In this example we ask at which pressure the mean nearest-neighbour distance of LaFeO3 (R-3c) reaches 2.000 Å, within 0.002 Å. We answer the question with calculations using PBEsol in Quantum ESPRESSO. The calculations can be carried out only at the following settings: 0, 4, 8 and 12 GPa.

The first run, at 0 GPa, gives 2.037 Å. Our result is too high, and we use what is known to decide the next step. As pressure usually brings the atoms closer together, the appropriate setting is 8 GPa. With it we obtain 2.010 Å. Assuming a straight line through the two most recent points, we expect the target at about 11.0 GPa. The run at 12 GPa, the nearest available setting, gives 2.000 Å. This lies within the tolerance, and we stop the search at this point.

To close this part, the runs are shown once more in a single table, in the order in which they were done.

<table>
<tr><th>pressure (GPa)</th><th>mean nearest-neighbour distance (Å)</th></tr>
<tr><td>0</td><td>2.037</td></tr>
<tr><td>8</td><td>2.010</td></tr>
<tr><td>12</td><td>2.000</td></tr>
</table>